## Finding the pressure at which CdAs2O6 (P-31m) reaches a target density

Target: a density of 5.67 g/cm³ for CdAs2O6 (P-31m), with a tolerance of 0.01 g/cm³. We vary the pressure and calculate each case with PET-OMat-S in UPET. The available runs are at 0, 1.5, 3 and 6 GPa only.

The first calculation is at 3 GPa, and it gives 5.82 g/cm³. The current value is too high, and pressure raises the density. So the next run uses 1.5 GPa. The result is 5.75 g/cm³. Fit a straight line to the last two results and the target lands at roughly -0.2 GPa. At 0 GPa, the nearest setting, we get 5.68 g/cm³. That is within the tolerance, so the search stops here.